**Finding the biaxial strain in the (001) plane that gives ThB6 (Pm-3m) a target strain normal to the plane**

At which biaxial strain in the (001) plane does the strain normal to the plane of ThB6 (Pm-3m) come to -0.233 %, within 0.020 %? To answer this, PBEsol calculations are run in the unnamed plane-wave code at several settings. Calculations are possible at -1.6, -0.8, +0.8 and +1.6 %. Settings in between these values are not covered.

At +0.8 %, the first calculation gives -0.121 %. So far the value is too high. It is known that a crystal that is stretched in a plane usually gets thinner across it, and this points to +1.6 % as the next setting. The run there returns -0.241 %. With this result inside the tolerance, the workflow stops, having used two runs in total.